Which of 13 crystals of two elements has a basal-plane product of resistivity and mean free path of 18.3 ×10⁻¹⁶ Ω m², within 0.5 ×10⁻¹⁶ Ω m²? We calculate the basal-plane product of resistivity and mean free path for one candidate at a time, with r2SCAN in the unnamed code.

Earlier calculations give the volume per atom of each candidate. The table below lists them.

| candidate | volume per atom (Å³) |
|---|---|
| CuIr2 (I4/mcm) | 13.604 |
| AgIr (WC type) | 15.572 |
| TiCu (P4/nmm) | 14.106 |
| Zr2Ir (I4/mcm) | 20.368 |
| NbMo5 (P4/mmm) | 15.991 |
| Ta2W (P-3m1) | 17.212 |
| AgRh (P3m1) | 15.391 |
| LaC2 (I4/mmm) | 17.129 |
| ZrGa3 (I4/mmm) | 17.187 |
| NiSb (NiAs type) | 17.122 |
| Si2N (rutile) | 22.881 |
| AuPd (P4/mmm) | 16.162 |
| TiMo2 (I4/mmm) | 15.696 |

For crystals of two elements, earlier results link volume per atom and basal-plane product of resistivity and mean free path. Where the volume per atom is larger, the basal-plane product of resistivity and mean free path is mostly larger too. This helps us pick candidates.

The first candidate is TiMo2. Its basal-plane product of resistivity and mean free path comes out as 6.3 ×10⁻¹⁶ Ω m². The result is too low. A crystal with a larger volume per atom should help. We choose Zr2Ir, at 20.368 Å³, and get 15.5 ×10⁻¹⁶ Ω m². The straight line through the last two results reaches the target at a volume per atom of about 21.790 Å³, and Si2N (22.881 Å³) is closest among those left. It gives 27.8 ×10⁻¹⁶ Ω m². The search is over, and it found nothing. By the results and the search rule, the volume per atom of the wanted crystal should be between 20.368 Å³ and 22.881 Å³. No untried candidate has a value there. The best result was that of Zr2Ir, which gave 15.5 ×10⁻¹⁶ Ω m².